## Solution: tuning the minimum direct gap of CsPb2Cl5 (I4/mcm) through the pressure

Problem: at which pressure does the minimum direct gap of CsPb2Cl5 (I4/mcm) reach 3.805 eV, within 0.006 eV? I answer this with PBEsol calculations in GPAW. I can only carry out calculations at 0, 1, 2 and 3 GPa and at no other setting.

A first run at 0 GPa yields 3.866 eV. Starting from the extreme setting gave a value that is too high, so I move inward to 1 GPa. The result is 3.859 eV.

The last step went the right way but not far enough, so I go on to 2 GPa. It gives 3.805 eV. The result lies within the tolerance, and I end the search.

All runs from the steps above are listed below in the order I made them.

| pressure (GPa) | minimum direct gap (eV) |
|---|---|
| 0 | 3.866 |
| 1 | 3.859 |
| 2 | 3.805 |